Task: find the biaxial strain in the (0001) plane at which the volume per atom of Sc2Ge2Te5 (P-3m1) reaches 29.10 Å³, within 0.07 Å³. Calculations use rev-vdW-DF2 in VASP 6.6.1. Results can be obtained only for -1, 0, +1 and +2 %.

Run 1 at +2 % gives 29.26 Å³.

The value so far is too high. Since stretching a crystal usually gives it more volume, the next setting is 0 %. It gives 28.53 Å³.

Bracket: 0 % to +2 %. Next setting inside the bracket: +1 %. Result: 28.90 Å³.

No available setting hits the target. 29.10 Å³ lies between the results of the adjacent settings +1 % and +2 %, and both are outside the tolerance. The nearer one is +2 %, at 29.26 Å³. A linear estimate places the target at about +1.6 %.